Runs with MACE-MPA-0 in MACE 0.3.16 were carried out on RuSi (P2_13) to find the share of Si replaced by Ge that gives a mean nearest-neighbour distance of 2.405 Å, within 0.003 Å. Runs are possible at 0, 25, 50, 87.5 and 100 % and at no other settings.

A first run was made at 87.5 %, giving 2.463 Å. A second run at 50 % was needed, because the value was too high and one run alone gives no direction. It yielded 2.431 Å. A linear estimate from the last two runs places the target near 20 %. The closest available setting is 25 %, where 2.418 Å was obtained. Since the last step moved in the right direction but fell short, a run further on, at 0 %, was made and gave 2.407 Å. As the target is reached within the tolerance, the search is stopped. Four runs were made in all.